# Finding a crystal with the wanted effective electron mass among crystals of four elements

Using vdW-DF-cx in VASP 6.6.1, I went through 10 crystals of four elements one at a time to find one with an effective electron mass of 0.56 mₑ, allowing 0.04 mₑ. Before these runs, the structures had already been relaxed with r2SCAN. The minimum direct gap of each candidate was already known from earlier calculations:

| candidate | structure | minimum direct gap (eV) |
|---|---|---|
| AlCd2AgSe4 | I-42m | 0.744 |
| LaYAl2O6 | R32 | 4.522 |
| CaAl2SnO6 | R32 | 1.223 |
| Zn2AlAgTe4 | I-42m | 1.018 |
| GaCd2AgSe4 | I-42m | 0.334 |
| Ca3HfGeO7 | I4mm | 3.436 |
| SrCa2P2O8 | R-3m | 5.498 |
| Ca2AlAgTe4 | I-42m | 1.764 |
| BaCaTi2O6 | Fm-3m | 1.813 |
| YScIn2N4 | Cm | 1.222 |

Among crystals of four elements, earlier results showed minimum direct gap and effective electron mass mostly rising together: a larger minimum direct gap usually meant a larger effective electron mass. This guided the choice. First I calculated CaAl2SnO6. Its effective electron mass was 0.31 mₑ. Since the value was too low, I went for BaCaTi2O6, with a larger minimum direct gap of 1.813 eV. It came out at 0.57 mₑ. That was within the tolerance of the target, so this crystal was the one I was looking for.